Search among crystals of space group Cm for a set Young's modulus

Which of 11 crystals of space group Cm has a Young's modulus of 100 GPa, to within 7 GPa? Each candidate is calculated in turn with PET-MAD-S 1.6+D3(BJ) in UPET.

The volume per atom of each candidate, known from earlier calculations, is listed below.

```
candidate,volume per atom (Å³)
In6SbAsP4,27.12
Bi2Sb2TeSe3S2,28.09
In4Se3S,28.51
Sc4AlGa2InN8,10.47
HfTi2Si3C6,12.00
AlGaIn3Sb5,32.00
Ga4SbAs2P,23.19
Hf4PtSe2S8,22.36
BiSb3Te2Se4,29.28
ScB7N8,9.37
Cd3Br5Cl,28.16
```

In earlier results for crystals of space group Cm, those with a larger volume per atom have mostly had a lower Young's modulus. This trend, which holds for crystals of space group Cm, is used to guide the choice. The first calculation, for Sc4AlGa2InN8, gives a Young's modulus of 328 GPa. The result exceeds the target, so a crystal with a larger volume per atom is needed. BiSb3Te2Se4, with 29.28 Å³, gives 48 GPa. Drawing a straight line through the two latest results gives a volume per atom of about 25.79 Å³. In6SbAsP4, with 27.12 Å³, is the nearest of those remaining and gives 70 GPa. On a linear estimate, the target corresponds to a volume per atom near 24.17 Å³. Among the remaining crystals Ga4SbAs2P is closest, at 23.19 Å³, and its result is 99 GPa. At 99 GPa, Ga4SbAs2P falls within the tolerance, and the search ends after four runs.